The question is which biaxial strain in the (010) plane gives In3Sn (Cmmm) a volume per atom of 26.9 Å³, with a tolerance of 0.1 Å³. r2SCAN calculations in the unnamed plane-wave code settle it. Runs are restricted to -1.5, -0.75, 0, +0.75 and +1.5 %, and the search is confined to these settings.

First, 0 %: the run gives 26.6 Å³. It is known that stretching a crystal usually gives it more volume. Because the current value is too low, the next run used +1.5 % and obtained 27.1 Å³. The last two runs, joined by a straight line, point to about +0.90 %. At +0.75 %, the nearest available setting, the result is 26.9 Å³. Since the result is within the tolerance, the search ends.